Searching crystals that contain lanthanum for a target elastic constant C44

Goal: among 16 crystals that contain lanthanum, one with an elastic constant C44 of 31.22 GPa, within 4.00 GPa. Candidates run one by one with SevenNet-0 in SevenNet.

The table gives the formation energy of each candidate, taken from earlier calculations.

```
candidate   structure  formation energy (eV/atom)
La2ScAlO6         R-3                       −3.44
La2MnCoSi2      P-4m2                       −0.62
Sr3LaSi8          R32                       −0.42
La3AlO6           R-3                       −3.30
LaH2F          P6/mmm                       −1.69
LaLuYAlO6          R3                       −3.33
LaGdO3           P3m1                       −3.46
CaLaTiAlO6      F-43m                       −3.23
LaAgO2           R-3m                       −2.24
LaScAlBiO6         R3                       −2.70
LaTiSeO2       P4/mmm                       −2.36
NaLaZr2O6      P4/mmm                       −3.12
LaAl2BiO6       P-3m1                       −2.54
La2LuScO6        P3m1                       −3.44
LiLaSb2        P4/nmm                       −0.92
LaLuY2O6         P3m1                       −3.51
```

For crystals that contain lanthanum, earlier results link a higher formation energy mostly to a lower elastic constant C44, which guides the next choice. First candidate: LaTiSeO2, elastic constant C44 15.82 GPa. The value lies below the target, and a candidate with a lower formation energy is taken: LaScAlBiO6 (−2.70 eV/atom), which gives 30.89 GPa. It is within tolerance, so this is the crystal sought.